This search determines the biaxial strain in the (001) plane that brings the density of Ba2SnO4 (I4/mmm) to 6.53 g/cm³, within 0.01 g/cm³. Calculations use PBE and are performed in VASP 6.6.1. Runs are available only at the following settings: -3.6, -2.4, -1.2 and 0 %.

Starting at -3.6 %, the result is 6.63 g/cm³. The current result is too high. It is known that stretching a crystal usually lowers its density. Accordingly, -1.2 % is chosen next. Result: 6.43 g/cm³.

Assuming a linear dependence between the last two runs gives -2.4 %. The closest setting available, -2.4 %, yields 6.53 g/cm³. This is within the tolerance, and the search ends.